For Cu2O (Pn-3m), we searched for the share of O replaced by Se at which the lattice parameter a equals 5.15 Å to within 0.04 Å, using HSE06 as implemented in the unnamed code. Runs could be performed only at 0, 25, 50, 75 and 100 %.

We started at 25 %, which gives 4.54 Å.

This falls short of the target. A second run, at 0 %, is needed to see which way the value moves, and it gives 4.28 Å.

The linear estimate based on the last two runs is about 84 %. At 75 %, the nearest setting available, the result is 5.03 Å.

The value approached the target without reaching it, so the next run is further along, at 100 %. This yields 5.24 Å.

Settings 75 % and 100 % are adjacent, and their results enclose the target of 5.15 Å. Neither is close enough, however. The best available choice is 100 %, which gives 5.24 Å. Drawing a straight line between the two results, one would expect the target near 89 %.